# Target lattice parameter b of MoO3 (P2_1/m) and the corresponding share of O replaced by F

For MoO3 (P2_1/m), the share of O replaced by F that brings the lattice parameter b to 3.924 Å within 0.010 Å was sought through calculations with rVV10 in the unnamed plane-wave code. No settings other than 0, 4.17, 8.33 and 16.67 % can be used in the calculations.

The calculation at 4.17 %, the first of the series, gave 3.803 Å. As the value was too low and the direction of change was not yet known, a second run was made at 8.33 %. It gave 3.862 Å. A linear estimate from the last two runs places the target near 12.7 %. The run was made at 16.67 %, the closest setting available, and gave 3.917 Å. As this falls within the tolerance, no further settings were examined.